This memo describes a search for the pressure at which InCuAg2 (P3m1) has a lattice parameter c of 27.078 Å, within 0.020 Å. Each run is a calculation with PBEsol in GPAW. Runs are possible at 0, 2, 4 and 6 GPa and at no other setting.

A first run at 0 GPa gives 27.397 Å. So far the result is too high. It is known that pressure usually shortens the lattice parameters, and this points to 2 GPa as the next setting. That run gives 27.227 Å. A linear estimate from the last two runs puts the target at about 3.8 GPa. We run the nearest available setting, 4 GPa, and get 27.077 Å. That is within the accepted range of the target, so the search finishes here.